### The density of crystals of space group Im-3m that contain germanium and how to select by it

Which of 10 crystals of space group Im-3m that contain germanium has a density of 8.89 g/cm³, to within 0.07 g/cm³? We calculate the density for one candidate at a time, using r2SCAN in the unnamed code. For each candidate we already know the mean atomic mass, as shown in the following table.

```
candidate  mean atomic mass (u)
Hf4Co7Ge6                  91.9
InNi4Ge3                   70.9
Sc4Co7Ge6                  60.5
AlNi4Ge3                   60.0
TiNi4Ge3                   62.6
MnNi4Ge3                   63.4
Al3Ni4Ge                   48.5
Zr4Co7Ge6                  71.4
GaNi4Ge3                   65.3
Ti4Co7Ge6                  61.2
```

Earlier results give a useful hint here. For crystals of space group Im-3m that contain germanium, a higher mean atomic mass mostly goes together with a higher density, so we can use the mean atomic mass of each candidate to guide the choice.

The search opens with Al3Ni4Ge, whose density is 6.83 g/cm³. The value lies below the target, so the next candidate should have a higher mean atomic mass. We take InNi4Ge3, with 70.9 u, and obtain 8.87 g/cm³. We have therefore found the crystal we were looking for, after two runs in total.